The question is at which strain along [11-20] under uniaxial stress the volume per atom of HfTiSe4 (P-3m1) reaches 23.397 Å³, within 0.020 Å³. Calculations with rev-vdW-DF2 in VASP are used to answer it. No settings other than 0, +1, +2 and +3 % could be computed in this series.

The first run, at 0 %, gave 23.127 Å³.
It is known that stretching a crystal usually gives it more volume. As the present value is too low, the search moved to +2 %, which gave 23.393 Å³.
This result falls within the accepted tolerance around the target of 23.397 Å³. No further setting was tested.